Worked example: finding the strain along [001] under uniaxial stress at which InBN2 (P-4m2) reaches a chosen mean nearest-neighbour distance

Let us find the strain along [001] under uniaxial stress at which InBN2 (P-4m2) reaches a mean nearest-neighbour distance of 1.779 Å, to within 0.001 Å. We try settings one at a time, calculating each with VASP at the PBEsol level. For this exercise, a calculation can be done at -1.5, 0, +1.5 and +3 %, but not in between or beyond these values.

As a starting point we take 0 %, which gives 1.776 Å.

The value so far is too low. Since stretching a crystal usually moves its atoms apart, the next setting should be +3 %. It gives 1.783 Å.

A linear estimate from the last two runs puts the target at roughly +1.3 %. The nearest setting we can use is +1.5 %, which gives 1.779 Å.

The result falls within the tolerance, so the search is finished after three runs.

Here is the complete list of runs, in the order in which they were done.

| strain (%) | mean nearest-neighbour distance (Å) |
|---|---|
| 0 | 1.776 |
| 3 | 1.783 |
| 1.5 | 1.779 |